**Screening of point defects in crystals that contain bismuth for a chosen change in volume per atom**

This search covers 11 point defects in crystals that contain bismuth. It looks for a change in volume per atom of -0.477 %, within 0.090 %. Each run is an rVV10 calculation in the unnamed plane-wave code for a single candidate.

The following table gives the distance to the site's neighbours of the candidates. These values come from earlier calculations.

```
candidate,crystal structure,defect,mean distance to neighbours (Å)
Bi2Te3,R-3m,"As-doped, cell of 35 atoms",2.892
Bi4Te3Se3,Cm,"Ge-doped, cell of 30 atoms",3.024
BiTeF,P6_3mc,"I-doped, cell of 24 atoms",3.235
Bi2Se3,R-3m,"I-doped, cell of 35 atoms",3.239
Bi2Sb2Te5S,Cm,"Sn-doped, cell of 30 atoms",3.168
GeBi2Te4,R-3m,"In-doped, cell of 28 atoms",3.123
GeBi4Te7,P-3m1,"S-doped, cell of 36 atoms",2.819
Bi2Te2S,R-3m,"Sb-doped, cell of 35 atoms",3.044
BiI,C2/m,"Br-doped, cell of 24 atoms",3.001
GeBiSb3Te7,P3m1,"Sn-doped, cell of 48 atoms",3.161
Bi3SbTe5Se,Cm,"Ge-doped, cell of 40 atoms",3.073
```

The choice of candidates relies on earlier results for point defects in crystals that contain bismuth. There, the change in volume per atom mostly rises with the distance to the site's neighbours. Those with a larger distance to the site's neighbours mostly have a larger change in volume per atom.

The search starts with I-doped Bi2Se3. The calculated change in volume per atom is 2.194 %.

Since the value is too high, Br-doped BiI follows. Its distance to the site's neighbours of 3.001 Å is smaller. The calculation gives -1.004 %.

Linear estimate: distance to the site's neighbours of about 3.040 Å. Nearest remaining candidate: Sb-doped Bi2Te2S, at 3.044 Å. Result: -0.540 %.

The condition is fulfilled by this crystal. No further candidates are examined.